We want the share of Al replaced by Sc at which AlN (zinc blende) has a density of 3.451 g/cm³, give or take 0.010 g/cm³. To find it we run LDA calculations with SIESTA. Now, runs can be done at 0, 25, 50, 75 and 100 %, but not at any other setting.

Our opening run at 75 % yields 3.499 g/cm³.

That's above the target. Since one run can't tell us the direction, we add a run at 100 %, which gives 3.524 g/cm³.

From the last two runs, a straight line suggests about 27 %. So 25 % is next, being the nearest we have, and it comes out at 3.396 g/cm³.

Following a straight line through the last two results lands us near 57 %. Running at the closest setting, 50 %, we get 3.457 g/cm³.

So we have hit the target of 3.451 g/cm³ within the tolerance, and it took four runs in total.